**Crystals of three elements: screening for a target volume per atom**

Which of 9 crystals of three elements has a volume per atom of 26.1 Å³, within 0.7 Å³? We calculate the volume per atom one candidate at a time with PBEsol in VASP.

Below, we list the mean atomic mass of each candidate, available before the search.

| candidate | mean atomic mass (u) |
|---|---|
| VCoAs2 (Pmn2_1) | 65 |
| Ba2ZnN2 (I4/mmm) | 74 |
| La3ScIn4 (I4mm) | 115 |
| In3SbP2 (Imm2) | 88 |
| TiMnO3 (Imma) | 30 |
| LaAlO3 (P6_3/mmc) | 43 |
| Ta3VO10 (P4mm) | 54 |
| Zr3GeO8 (Pmm2) | 40 |
| SnSeS (Cc) | 77 |

For crystals of three elements, earlier results show that the volume per atom mostly rises with the mean atomic mass, with a higher mean atomic mass giving a larger volume per atom. This steers the search. The search begins with SnSeS. Its volume per atom is 29.0 Å³. We are above the target and move to a lower mean atomic mass: VCoAs2, at 65 u, yields 14.1 Å³. The linear estimate through the last two points is a mean atomic mass of 75 u. The nearest candidate still open is Ba2ZnN2, with 74 u. The result is 22.2 Å³. This report ends the search with no match. The results and the search rule narrow the mean atomic mass of the wanted crystal to a range from 74 u to 77 u. The candidates we have not yet tried all lie outside that range. Of the results we have, SnSeS's 29.0 Å³ comes closest.